**Volume per atom of TaP (I4_1md) as a function of biaxial strain in the (100) plane**

The biaxial strain in the (100) plane is sought at which the volume per atom of TaP (I4_1md) comes to 15.477 Å³, to within 0.050 Å³. Runs use PBEsol with GPAW 26.7.0. The answer is limited to the computed settings, which are -3, -1.5, 0, +1.5 and +3 %.

First run: −1.5 %, giving 15.244 Å³.

The current result is too low, and stretching a crystal usually gives it more volume. The search therefore moves to 0 %. This gives 15.504 Å³.

This is within the tolerance of the target, and the search ends after two runs.